## A target minimum optical phonon frequency among crystals of the Cu3Au type

Which of 9 crystals of the Cu3Au type has a minimum optical phonon frequency of 174.0 cm⁻¹, within 3.0 cm⁻¹? To find out, I calculated the minimum optical phonon frequency with PBEsol in GPAW 26.7.0 for one candidate after another. I already had the mean atomic mass of each candidate. The list follows.

```
candidate	mean atomic mass (u)
NaPb3	161.1
ScPt3	157.5
HfRh3	121.8
FePt3	160.3
Ni3Ge	62.2
TiAl3	32.2
Mg3Sn	47.9
YIn3	108.3
TiPd3	91.8
```

Among crystals of the Cu3Au type, the earlier calculations mostly pair a higher mean atomic mass with a lower minimum optical phonon frequency. I applied this rule only to crystals of the Cu3Au type when choosing the next candidate.

The search began with ScPt3, which gave a minimum optical phonon frequency of 125.3 cm⁻¹. Since the result was too low, the next candidate needed a lower mean atomic mass. I chose HfRh3, with 121.8 u, and got 135.8 cm⁻¹. That is too low, so I moved to a crystal with a lower mean atomic mass: TiPd3, at 91.8 u. It gave 144.3 cm⁻¹. To bring the value up, I turned to a crystal with a lower mean atomic mass. That was Ni3Ge, at 62.2 u, which gave 172.3 cm⁻¹. This crystal is the one I was looking for, so the search ends here.